The density of crystals of space group Pm and the choice of a candidate

The search is for a crystal among 9 crystals of space group Pm whose density is 6.3 g/cm³, within 0.2 g/cm³. Candidates are calculated one at a time with PBE in CP2K 2026.2.

For all candidates, the mean atomic mass is known beforehand. It is listed below.

| candidate | mean atomic mass (u) |
|---|---|
| Ni3RuSi2Ge2 | 59.82 |
| NiPtRu2Si4 | 71.03 |
| NiPt2RuGe4 | 105.06 |
| ZnAl2SnN4 | 36.76 |
| Pd2PtIrSi4 | 89.06 |
| ZrNb2Pb3O9 | 69.51 |
| ZrHfTi2Si2Ge2 | 70.86 |
| Ni3PtSi3Ge | 66.01 |
| Ti3MoSi4 | 43.99 |

Since earlier results for crystals of space group Pm mostly pair a higher mean atomic mass with a higher density, the candidates are chosen accordingly. First, NiPt2RuGe4 is calculated. Its density comes out as 10.9 g/cm³. Since the value is too high, Ni3RuSi2Ge2 is chosen next for its lower mean atomic mass of 59.82 u. It yields 7.4 g/cm³. The last two results, joined by a straight line, point to a mean atomic mass of about 45.60 u. The next candidate is Ti3MoSi4, whose mean atomic mass of 43.99 u comes closest, and it gives 5.0 g/cm³. Taken together, the results and the rule that guided the search place the wanted crystal at a mean atomic mass between 43.99 u and 59.82 u. None of the candidates not yet computed falls in this interval, so the search ends without a match. The closest result is that of Ni3RuSi2Ge2, at 7.4 g/cm³.